Tuning the volume per atom of VW7N8 (P3m1) by strain along [0001] under uniaxial stress

I want to find the strain along [0001] under uniaxial stress at which VW7N8 (P3m1) has a volume per atom of 9.869 Å³, within 0.006 Å³. For this, I run PBEsol calculations in VASP 6.6.1. I can run the calculations only at the following settings: -0.75, 0, +0.75 and +1.5 %.

I begin with a run at 0 % and obtain 9.827 Å³. The result so far is too low. Since stretching a crystal usually gives it more volume, I move to +1.5 %, which gives 9.882 Å³. With the target between the values at 0 % and +1.5 %, the next run is at +0.75 %. It yields 9.852 Å³. The search ends without a match. Neighbouring settings +0.75 % and +1.5 % bracket the target of 9.869 Å³, yet both results stay outside the tolerance. I record +1.5 % as the closest, with 9.882 Å³, and note that linear interpolation puts the target at about +1.17 %.